At which strain along [100] under uniaxial stress does GaInTe2 (I4/mcm) attain a volume per atom of 28.42 Å³, within 0.01 Å³? PBEsol calculations in VASP 6.6.1 address this. Runs are available at -1.5, -1, -0.5 and 0 % and at no intermediate values.

We start at 0 % and obtain 28.50 Å³.

The value so far is too high. Since stretching a crystal usually gives it more volume, the next run uses -0.5 % and gives 28.42 Å³. This lies within the tolerance of the target, so the search ends after two runs.